**Matching a required Debye temperature within a set of crystals that contain magnesium**

One candidate at a time, rigid-ion Morse calculations in LAMMPS give the Debye temperature of 15 crystals that contain magnesium, until one reaches 400.9 K within 10.0 K. The mean atomic mass of each candidate is already known and is listed below.

<table>
<tr><th>candidate</th><th>mean atomic mass (u)</th></tr>
<tr><td>MgSc2O4 (R3m)</td><td>25.5</td></tr>
<tr><td>Mg4Zn3NiO8 (P3m1)</td><td>30.0</td></tr>
<tr><td>Mg3ZnSi2O8 (Pmc2_1)</td><td>23.0</td></tr>
<tr><td>Ca3MgO4 (P4/mmm)</td><td>26.1</td></tr>
<tr><td>MgZn5O6 (P31m)</td><td>37.3</td></tr>
<tr><td>CaMgFe4O8 (R3m)</td><td>29.7</td></tr>
<tr><td>Mg3NiSi2O8 (Pmc2_1)</td><td>22.6</td></tr>
<tr><td>Mg3Al2O6 (R3m)</td><td>20.3</td></tr>
<tr><td>Mg3CoO4 (Pm)</td><td>24.5</td></tr>
<tr><td>Mg5CoO6 (P3m1)</td><td>23.0</td></tr>
<tr><td>MgZnSi2O6 (Cm)</td><td>24.2</td></tr>
<tr><td>MgZnGeO4 (I2_12_12_1)</td><td>32.3</td></tr>
<tr><td>SrMgO2 (Pnma)</td><td>36.0</td></tr>
<tr><td>Mg4SiSnO8 (C2/m)</td><td>26.6</td></tr>
<tr><td>Mg2Zr3TiO10 (Cm)</td><td>33.1</td></tr>
</table>

Earlier results for crystals that contain magnesium show that those with a higher mean atomic mass mostly have a lower Debye temperature. The search uses this to choose the next candidate. For Mg4SiSnO8, the first candidate, the result is 599.1 K. The result lies above the target. Next is MgZn5O6, whose mean atomic mass of 37.3 u is higher, and the calculation gives 394.4 K. This crystal is the one that was looked for, and the search ends after two runs.